## A search over biaxial strain in its plane for a given minimum direct gap in GeS (single layer)

We want to find the biaxial strain in its plane at which GeS (single layer) has a minimum direct gap of 1.843 eV, within 0.006 eV. The runs are done with PBE, using VASP 6.6.1. It is worth stating the constraint explicitly: the only settings available for runs are -0.5, 0, +0.5 and +1 %.

The first calculation is done at 0 %. It gives 1.886 eV.

The value is above the target. With a single point the direction is not yet known, so a second run follows at −0.5 %. It gives 1.847 eV. With this the target of 1.843 eV is reached within the tolerance, and the search ends after two runs.